### A target defect formation energy among tellurium vacancies

Which of 15 tellurium vacancies has a defect formation energy of 1.63 eV, within 0.06 eV? We calculated the defect formation energy one candidate at a time with PBE+D3(BJ) in VASP. The table below lists the outward shift of the neighbours of each candidate, as known from earlier calculations.

```
candidate	crystal structure	defect	mean outward shift of neighbours (Å)
WTeS	P3m1	Te vacancy (site 3 of 4), cell of 35 atoms	-0.1
Mo2TeSeS2	P3m1	Te vacancy, cell of 23 atoms	-0.1
ZrSnTe4	P3m1	Te vacancy (site 1 of 4), cell of 23 atoms	0.3
Bi4Te3	R-3m	Te vacancy (3-fold site), cell of 27 atoms	-0.2
BiSb3Te6	R3m	Te vacancy (site 5 of 6), cell of 29 atoms	-0.1
IrTe2	CdI2 type	Te vacancy, cell of 26 atoms	0.1
BiSbTe2Se	Pm	Te vacancy (next to 3 Bi and 3 Sb), cell of 29 atoms	-0.2
Sb2Te3	R-3m	Te vacancy (3-fold site), +2% biaxial strain in the (0001) plane, cell of 34 atoms	-0.1
ScSb3Te4Se2	Pm	Te vacancy (site 2 of 4), cell of 29 atoms	-0.2
TaWTeSe3	P3m1	Te vacancy, cell of 23 atoms	-0.2
ScSb3Te6	R3m	Te vacancy (site 3 of 6), cell of 29 atoms	0.3
Mo4Te3SeS4	Pm	Te vacancy (site 3 of 3), cell of 23 atoms	-0.1
GaInTeSe	R3m	Te vacancy, +1% biaxial strain in the (0001) plane, cell of 27 atoms	-0.4
ZrTe2	CdI2 type	Te vacancy, cell of 26 atoms	0.3
Hf4Te3Se3S2	P3m1	Te vacancy (site 3 of 3), cell of 35 atoms	0.3
```

In earlier results for tellurium vacancies, the defect formation energy was mostly higher where the outward shift of the neighbours was larger. The search uses this as a guide.

We started with the Te vacancy in Mo4Te3SeS4, which gives 2.36 eV. The result exceeds the target, so the next choice was the Te vacancy in GaInTeSe, with its smaller outward shift of the neighbours of −0.4 Å. It gives 1.05 eV. The value is below the target, and the next candidate therefore has a larger outward shift of the neighbours. For the Te vacancy in BiSbTe2Se, with −0.2 Å, the result is 1.63 eV. With this the target of 1.63 eV is met within the tolerance, and this crystal is the answer.